### Screening of crystals of space group C2/m by formation energy

Among 16 crystals of space group C2/m, the one with a formation energy of -1.797 eV/atom, within 0.100 eV/atom, was sought. The formation energy was calculated for one candidate at a time with r2SCAN in the unnamed code.

For each candidate, the mean nearest-neighbour distance is known from previous calculations and is shown in the table below.

| candidate | mean nearest-neighbour distance (Å) |
|---|---|
| Zr2V2ReW | 2.766 |
| AlWO4 | 1.897 |
| Al6Pt5Ru | 2.561 |
| Ti3CN2 | 2.116 |
| Zr2Ti2SiGe | 2.652 |
| NaAu7O4 | 2.044 |
| Y2Sc3InN6 | 2.273 |
| TiMo2SnSe8 | 2.562 |
| Sc3AlN4 | 2.164 |
| Y2Si2Se7 | 2.365 |
| Mg2Nb2O7 | 1.887 |
| NaBiO3 | 2.162 |
| Ta3NbSe8 | 2.550 |
| HfSnO4 | 2.047 |
| Y2ScAu3O6 | 2.076 |
| Sc2Sn2O7 | 1.967 |

In the search, use was made of the tendency, seen in earlier results for crystals of space group C2/m, of a larger mean nearest-neighbour distance to go mostly with a higher formation energy. First, NaAu7O4 was calculated, yielding a formation energy of -0.204 eV/atom. As the value exceeded the target, Mg2Nb2O7, whose mean nearest-neighbour distance is smaller at 1.887 Å, was calculated next and gave -2.933 eV/atom. By a linear estimate from the two latest results, the target corresponds to a mean nearest-neighbour distance of about 1.952 Å. The closest remaining candidate, Sc2Sn2O7 at 1.967 Å, yielded -2.607 eV/atom. The search for a crystal with a target of -1.797 eV/atom ended without success. It was inferred from the results and from the guiding rule that the mean nearest-neighbour distance of such a crystal should lie between 1.967 Å and 2.044 Å. No untried candidate was available in this range, and the closest result recorded was Sc2Sn2O7's, at -2.607 eV/atom.